The goal was to identify which of 10 crystals of space group I4/mmm that contain sulfur has an elastic constant C44 of 29.77 GPa to within 0.90 GPa. For this purpose, the elastic constant C44 was calculated with PET-MAD-S 1.6 in UPET, one candidate after another. Earlier calculations provide the formation energy for each candidate, and these values are collected in the following table.

\begin{tabular}{lr}
\hline
candidate & formation energy (eV/atom) \\
\hline
Zn3Te2S & -0.367 \\
Sn3Te2S & -0.284 \\
Pb5Te4S & -0.527 \\
Cd4PbS5 & -0.707 \\
Mg5Te4S & -1.090 \\
Hg5Te4S & -0.052 \\
Mg4PbS5 & -1.405 \\
Pb3Te2S & -0.536 \\
Sn5Te4S & -0.279 \\
Sr3Sc2S6 & -2.280 \\
\hline
\end{tabular}

Earlier results for crystals of space group I4/mmm that contain sulfur link a higher formation energy to a lower elastic constant C44 in most cases, and this tendency served as a guide in choosing among them.

The initial calculation, for Zn3Te2S, gives 28.69 GPa. The value falls short of the target, and we therefore selected Pb5Te4S, whose formation energy of -0.527 eV/atom is lower. Its calculation gives 9.68 GPa. The value for Pb5Te4S departs further from the target, against the expected trend, so the formation energy evidently does not determine the outcome on its own. We nevertheless continued the search. As the value lies below the target, the search continued with Mg4PbS5, which has a lower formation energy of -1.405 eV/atom and gives 40.49 GPa. Going by a linear estimate through the last two results, the target lies at a formation energy near -1.100 eV/atom. Among the remaining crystals, Mg5Te4S is closest with -1.090 eV/atom, and it gives 32.70 GPa. A straight line through the last two results puts the target at a formation energy of about -0.972 eV/atom. Of those left, Cd4PbS5 comes nearest (-0.707 eV/atom), and it gives 30.01 GPa. This crystal is therefore the one sought, and the search ended after five runs.